**Crystals of space group Pmm2 screened for a target minimum direct gap**

Which of 15 crystals of space group Pmm2 has a minimum direct gap of 1.800 eV, within 0.090 eV? To answer this, the minimum direct gap is calculated with PBE in VASP for one candidate after another.

For each candidate, the volume per atom has been calculated before. These values are collected in the table below.

```
candidate     volume per atom (Å³)
CdHgPCl                     29.529
Al3InSb4                    31.656
MgCdHg2Te4                  36.081
MgCd2SnS4                   29.223
Mg2Zn2Te3Se                 30.190
Ga3AlAs4                    23.699
MgCd2SnSe4                  33.785
Hf3SnO8                     11.447
Li2AgAuPd2O4                12.857
BaTi2PbO6                   14.029
Al3GaAs2P2                  22.184
AlIn3SbP3                   27.194
Li2TiMoO6                   12.628
KLaSn2O6                    13.885
BaSrHfTiO6                  13.684
```

Earlier results for crystals of space group Pmm2 show that those with a larger volume per atom mostly have a smaller minimum direct gap. This guides the choice of candidates. The first candidate is Mg2Zn2Te3Se, and its minimum direct gap comes out at 1.277 eV. That is too low. A candidate with a smaller volume per atom is needed, so Ga3AlAs4 (23.699 Å³) comes next and gives 0.527 eV. Against expectation, Ga3AlAs4 lies further from the target. The volume per atom alone does not decide the outcome, so the search goes on. Since the value is too low, the next choice is Li2TiMoO6, with a smaller volume per atom of 12.628 Å³. The result is 1.785 eV. The result lies within the tolerance, which makes this the crystal the search set out to find.